Searching crystals of space group Pm for a given Young's modulus

Among 12 crystals of space group Pm, the search looks for one with a Young's modulus of 86.01 GPa (within 2.00 GPa). Each candidate is calculated separately with Stillinger-Weber in LAMMPS. For each candidate, the mean nearest-neighbour distance is already known from previous calculations. These values are listed below.

| candidate | mean nearest-neighbour distance (Å) |
|---|---|
| Zn2CdHgSe4 | 2.495 |
| ZnCd2HgSe3S | 2.498 |
| Cd4TeSeS2 | 2.571 |
| Hg4TeSeS2 | 2.581 |
| Zn4TeSeS2 | 2.412 |
| Zn7CdTeSe3S4 | 2.416 |
| Zn5CdHg2Te8 | 2.666 |
| Zn2Cd2Se3S | 2.449 |
| ZnCd2HgSe4 | 2.542 |
| Hg4TeSe2S | 2.604 |
| Zn3CdTe2Se2 | 2.525 |
| Zn2Hg2Te3S | 2.570 |

Among crystals of space group Pm, earlier results suggest that the Young's modulus mostly falls as the mean nearest-neighbour distance rises. The search uses this to choose the next candidate.

The search starts with Zn5CdHg2Te8, whose Young's modulus turns out to be 51.33 GPa. Too low, so the next choice is Zn2CdHgSe4, whose mean nearest-neighbour distance is smaller (2.495 Å). The result is 68.58 GPa. That is below the target. The next candidate therefore has a smaller mean nearest-neighbour distance: Zn7CdTeSe3S4, at 2.416 Å, which gives 92.22 GPa. Drawing a straight line through the last two points gives a mean nearest-neighbour distance of roughly 2.437 Å for the target, and the nearest remaining candidate, Zn2Cd2Se3S (2.449 Å), yields 87.14 GPa. With this result the search is complete. It took four runs in total.